The goal is to find the biaxial strain in the (001) plane that brings the volume per atom of CaTe (rock salt) to 27.86 Å³, with a tolerance of 0.09 Å³. Each run is a PBEsol+D3(BJ) calculation in GPAW 26.7.0. The settings you can choose from are -3.6, -2.4, -1.2 and 0 %, and nothing in between can be run.

At -2.4 %, the first calculation gives 28.47 Å³.

So far the value is too high. Since stretching a crystal usually gives it more volume, the next run uses -3.6 %, which gives 27.84 Å³.

That meets the target of 27.86 Å³ within the tolerance, and the search ends.

By interpolation, the setting for exactly 27.86 Å³ is about -3.56 %.